# A search of crystals of space group P-4m2 for a specified longitudinal speed of sound

Using PET-OMat-S in UPET, the longitudinal speed of sound is calculated for one candidate after another, in order to find which of 11 crystals of space group P-4m2 reaches 7.4 km/s within 0.1 km/s. The mean atomic mass is known for every candidate and is given in the following table.

```
candidate,mean atomic mass (u)
Zr3WO8,48.79
Zr2SiGeS2,57.88
Gd2O3,72.50
Al3CuAs2S2,44.81
CdCuO2,51.99
Li12MoTeN8,19.04
MnCoNi3Pd3,76.15
FeNi3PdPt3,115.45
Li2FeCoAs2,46.42
TiSnS4,49.14
Si14GePb,42.06
```

The choice is guided by earlier results for crystals of space group P-4m2: where the mean atomic mass is higher, the longitudinal speed of sound mostly takes a smaller value.

The search begins with Zr2SiGeS2. Its longitudinal speed of sound is calculated to be 6.5 km/s. Since the value is too low, a candidate with a lower mean atomic mass is chosen, namely Si14GePb (42.06 u). The calculation gives 6.7 km/s. As the value falls short of the target, the next candidate should have a lower mean atomic mass. This is Li12MoTeN8, at 19.04 u, which gives 7.4 km/s. The search is thus complete: this crystal meets the requirement within the tolerance.